For Cd5TeSe2S2 (I-4m2), find the pressure at which the lattice parameter c comes to 30.034 Å within 0.020 Å. Each run is a calculation with PBEsol in Quantum ESPRESSO. Results can be obtained for 0, 0.5, 1 and 2 GPa, and for no other settings.

A first calculation at 1 GPa yields 29.995 Å.

Next step: 0 GPa, chosen because the value is too low and pressure usually shortens the lattice parameters. This run gives 30.202 Å.

Between 0 GPa and 1 GPa the result crosses the target, so the next run is at 0.5 GPa. It gives 30.096 Å.

As the target of 30.034 Å sits between the results of the neighbouring settings 0.5 GPa and 1 GPa and neither is within the tolerance, no setting fits. 1 GPa is the closer of the two, at 29.995 Å. Drawing a straight line between the two results, the target would be met at about 0.81 GPa.